We want the minimum direct gap of Na3ClO (Pm-3m) to come to 1.990 eV, give or take 0.008 eV, and we look for the biaxial strain in the (111) plane that does this. Each run is a PBEsol calculation in Elk. Our choice is restricted to -2, -1, 0, +1 and +2 %, because these are the only settings at which a run can be done.

We start at 0 % and obtain 2.103 eV. The value is above the target, but one run does not show the direction. So we try +2 %, which gives 1.988 eV. With this, we are within the tolerance of the target, and no further runs are needed.